# Matching a wanted effective electron mass among crystals of space group P1 that contain selenium

The task: find, among 12 crystals of space group P1 that contain selenium, a crystal whose effective electron mass comes within 0.020 mₑ of 0.487 mₑ. VASP 6.6.1 computes one candidate after the other with r2SCAN.

Earlier work has calculated the band gap for all candidates. The table lists them.

| candidate | band gap (eV) |
|---|---|
| ZnCd6HgSe8 | 0.874 |
| Cd5Hg3Te6SeS | 0.343 |
| Zn3Cd3Te4SeS | 0.744 |
| Cs4Te3Se3 | 1.001 |
| Zn4TeSe2S | 1.350 |
| Cd12TeSeS10 | 1.217 |
| Al4Cu4Te3SeS4 | 1.589 |
| CdHg5Se6 | 1.068 |
| Al4Cu4TeSe3S4 | 1.735 |
| ZrHf3Se8 | 1.006 |
| MgZnCd2Se4 | 1.559 |
| Cd4HgTe4Se | 0.735 |

For crystals of space group P1 that contain selenium, earlier results link the two properties: where the band gap is larger, the effective electron mass is mostly larger too. That pattern steers the search.

We begin with ZrHf3Se8, which gives 0.740 mₑ.

That is too high, so we pick a crystal with a smaller band gap: Cd5Hg3Te6SeS, with 0.343 eV. It gives 0.042 mₑ.

A straight line through the last two results puts the target at a band gap of about 0.766 eV. Of the remaining candidates, Zn3Cd3Te4SeS comes nearest with 0.744 eV, and it gives 0.117 mₑ.

To raise the value, we try Cs4Te3Se3, with a band gap of 1.001 eV, which is larger. It returns 0.482 mₑ.

With 0.482 mₑ, Cs4Te3Se3 hits the target of 0.487 mₑ. The search takes four runs.